Finding the biaxial strain in its plane that gives As2Se3 (single layer) the wanted ionisation energy

In this exercise, the biaxial strain in its plane is varied until the ionisation energy of As2Se3 (single layer) lies within 0.010 eV of 5.121 eV. The ionisation energy is calculated with r2SCAN in VASP 6.6.1. For this exercise, the available settings are limited to -1.2, 0, +1.2 and +2.4 %.

We start at 0 % and obtain 5.230 eV.

Next, to find out which way to move from a value that is too high, we run at +1.2 %: 5.320 eV.

Drawing a straight line through the last two results gives an estimate of about -1.5 %. We run at -1.2 %, the nearest available setting, and get 5.123 eV.

That is close enough to 5.121 eV to lie within the tolerance, so the search stops after three runs.